Among 12 films that contain gallium, we look for a band gap of 1.3 eV, allowing 0.1 eV. Candidates are calculated one after another with PBE in GPAW.

Earlier calculations provide the following mean nearest-neighbour distances for the candidates.

| candidate | crystal structure | film | mean nearest-neighbour distance (Å) |
|---|---|---|---|
| GaInSbAs(100) | Pmm2 | 6.6 Å | 2.6448 |
| AlGa2AsP2(11-20) | P3m1 | 5.9 Å | 2.3931 |
| Ga3Sn(010) | Cm | 5.2 Å | 2.6164 |
| ZrGa3(100) | I4/mmm | 7.8 Å | 2.7707 |
| GaInTeSe(100) | C2 | 4.2 Å | 2.6720 |
| GaInAs2(010) | Cm | 4.2 Å | 2.4956 |
| GaInBiI(10-10) | P6_3mc | 8.8 Å | 2.9526 |
| Ga2BAs3(100) | Imm2 | 3.8 Å | 2.1673 |
| AlGa3InAs5(010) | Cm | 8.3 Å | 2.4935 |
| GaCo2As(001) | P2_1 | 9.4 Å | 2.3508 |
| Al3Ga3Bi2SbAs3(010) | Cm | 6.4 Å | 2.5513 |
| TiGa6W(010) | C2/m | 5.7 Å | 2.6744 |

Since earlier results for films that contain gallium mostly pair a larger mean nearest-neighbour distance with a smaller band gap, we choose candidates accordingly.

The first result, for AlGa2AsP2(11-20), is 0.5 eV. Since the value falls short, we try Ga2BAs3(100), whose mean nearest-neighbour distance is smaller at 2.1673 Å. It gives 1.4 eV. This is the crystal we were after, which completes the search.